Tuning the volume per atom of CaZn3O4 (R3m) by strain along [11-20] under uniaxial stress

The target is a volume per atom of 12.761 Å³ for CaZn3O4 (R3m), with a tolerance of 0.020 Å³. The setting varied is strain along [11-20] under uniaxial stress, and each point is calculated with PBEsol in the unnamed code. No settings other than -3.6, -2.4, -1.2 and 0 % can be run.

At 0 %, the first calculation yields 12.972 Å³. The value so far is too high. Since stretching a crystal usually gives it more volume, the next run uses -2.4 %, which gives 12.774 Å³. That matches the target of 12.761 Å³ within the tolerance, and the search stops here.